### Setting the mean nearest-neighbour distance of Si7SnC8 (P3m1) by adjustment of biaxial strain in the (0001) plane

The task is to determine the biaxial strain in the (0001) plane at which the mean nearest-neighbour distance of Si7SnC8 (P3m1) reaches 1.892 Å, within 0.001 Å. This is addressed by calculations with r2SCAN in VASP. Only the following settings can be evaluated: -1.6, -0.8, 0, +0.8 and +1.6 %.

The search begins at 0 %, which gives 1.895 Å. At this stage the result is too high. It is known that stretching a crystal usually moves its atoms apart. The search therefore moves to -1.6 %, where the value is 1.889 Å.

A linear estimate from the last two runs places the target near -0.80 %. The run is therefore made at -0.8 %, the closest available setting, and gives 1.892 Å. This is within the tolerance of the target, and the search ends.